The aim is to find the strain along [111] under uniaxial stress at which the density of AlN (rock salt) reaches 4.05 g/cm³, within 0.01 g/cm³, using PBEsol+D3 calculations in SIESTA 5.4.2. Runs are possible only at the following settings: -1, 0, +1 and +2 %.

The search begins at 0 %, which gives 4.13 g/cm³.

Our value at this stage is too high, and stretching a crystal usually lowers its density. The next setting is therefore +2 %, with a result of 4.05 g/cm³. This meets the target: at +2 % the value is 4.05 g/cm³, after two runs.